This section determines the biaxial strain in its plane for which Hf2Pt2Se3S5 (single layer) has a mean nearest-neighbour distance of 2.4765 Å, with a tolerance of 0.0006 Å. The calculations were done with VASP at the PBEsol level. Settings other than 0, +0.75, +1.5 and +3 % cannot be run.

Run 1 at 0 % gives 2.4733 Å. So far the value is too low. It is known that stretching a crystal usually moves its atoms apart. The next setting is therefore +0.75 %, which gives 2.4768 Å. The result is within the tolerance, so no further runs are needed. Total: two runs. For exactly 2.4765 Å, interpolation between the runs gives a setting of about +0.686 %.